Selecting a crystal by its density from among crystals that contain titanium

The task is to find, among 13 crystals that contain titanium, a crystal with a density of 7.70 g/cm³, within 0.10 g/cm³. Candidates are calculated one after another with rev-vdW-DF2 in Quantum ESPRESSO 7.5.

For all candidates, the mean atomic mass is known in advance:

| candidate | structure | mean atomic mass (u) |
|---|---|---|
| TiTaSe4 | P-3m1 | 90.78 |
| TiTaTe2Se2 | P3m1 | 106.99 |
| TiNbTe2Se2 | P3m1 | 92.32 |
| TiMo3Te8 | P-6m2 | 113.04 |
| TiWTe2Se2 | P-6m2 | 107.47 |
| TiAlW | P-6m2 | 86.23 |
| TiPtSe3S | C2/m | 85.32 |
| TiTaS4 | P-3m1 | 59.51 |
| Hf3TiTe6Se2 | P3m1 | 125.57 |
| TiTaTe4 | P-3m1 | 123.20 |
| Ti2Mo2Te7Se | P3m1 | 104.98 |
| TiTe2 | CdI2 type | 101.02 |
| TiW4 | R-3m | 156.65 |

For crystals that contain titanium, earlier results indicate that a higher mean atomic mass mostly goes with a higher density, and the choice of candidates is guided by this. For Ti2Mo2Te7Se, taken first, the result is 6.78 g/cm³. The result falls short of the target. The next candidate therefore has a higher mean atomic mass: TiMo3Te8 (113.04 u), which gives 7.23 g/cm³. A linear estimate from the last two results suggests a mean atomic mass of about 121.46 u. The closest remaining candidate is TiTaTe4, at 123.20 u, which yields 7.64 g/cm³. The result falls within the tolerance, and the search among the crystals stops here after three runs.